The question for Cu5W (P6_322) is at which pressure its lattice parameter c reaches 8.4125 Å, within 0.0080 Å. We answer it with WC calculations in GPAW 26.7.0. The choice is restricted to the settings we can actually run, which are 0, 3, 6, 9 and 12 GPa.

Starting point: 0 GPa, which gives 8.5675 Å. So far the result is too high. We know that pressure usually shortens the lattice parameters, so that points to 3 GPa as the next setting. It gives 8.5193 Å.

The straight line through the two most recent runs hits the target around 9.6 GPa. At 9 GPa, the nearest available setting, we get 8.4335 Å. That moved toward the target but fell short, so we push on to 12 GPa and get 8.3949 Å. The search ends without a match. 9 GPa and 12 GPa are neighbouring settings whose results bracket 8.4125 Å, yet both miss the tolerance. Best available: 12 GPa, with 8.3949 Å. Interpolating linearly between them gives about 10.6 GPa.